## Searching crystals of space group R3m for a given refractive index

The workflow calculates the refractive index of 15 crystals of space group R3m, one at a time. It stops when a result lies within 0.050 of 1.860. The calculations use PBEsol in VASP.

The table below gives the known minimum direct gap of each candidate. The values are taken from earlier calculations.

| candidate | minimum direct gap (eV) |
|---|---|
| CuCSN | 2.4 |
| ZrSnO3 | 2.7 |
| CsS3Cl | 1.8 |
| HfSiGe4N8 | 1.9 |
| AuCSN | 1.5 |
| AgCSN | 2.5 |
| ZnBeS2 | 3.2 |
| ZnPbTeSe | 1.3 |
| Ca3AsPO8 | 4.4 |
| CuSeCN | 2.0 |
| ZnBeSe2 | 2.2 |
| ZnBe3SeS3 | 2.6 |
| BaSrBrN | 1.5 |
| NaAsSe2 | 1.2 |
| Y2ScInN4 | 1.4 |

The choice of candidates is guided by earlier results for crystals of space group R3m. In these, the refractive index is mostly lower when the minimum direct gap is larger.

The search starts with ZnPbTeSe. The result is 3.029. The value is too high. ZnBeS2 is calculated next, because its minimum direct gap of 3.2 eV is larger. The result is 2.390. This result is too high. The next candidate therefore has a larger minimum direct gap. It is Ca3AsPO8, with a minimum direct gap of 4.4 eV. Its result is 1.847. The target of 1.860 is met by this crystal. The search stops after three runs.